# Identification of a crystal of prescribed mean nearest-neighbour distance among crystals of space group C2/c

The question is which of 10 crystals of space group C2/c has a mean nearest-neighbour distance of 2.6780 Å, within 0.0300 Å. Candidates were calculated one after another with PET-OMAD-S using UPET 0.3.1. Known values of mean atomic mass for the candidates are given in the table.

```
candidate  mean atomic mass (u)
SbSe2                      93.2
SrSe2C2N2                  42.5
GeO2                       34.9
Ti3CN2                     30.6
CO2                        14.7
ScPS2                      35.0
NiAs2                      69.5
Ga2O3                      37.5
Sc2Ge2O7                   31.6
SiO2                       20.0
```

Earlier results for crystals of space group C2/c show that those with a higher mean atomic mass mostly have a larger mean nearest-neighbour distance. This relation was used to guide the choice of candidates.

A value of 1.5644 Å was obtained for the first candidate, SrSe2C2N2.

As the value fell short of the target, SbSe2, whose mean atomic mass is higher at 93.2 u, was calculated next and gave 2.6875 Å.

The result matches the target of 2.6780 Å, and the search among the crystals was ended.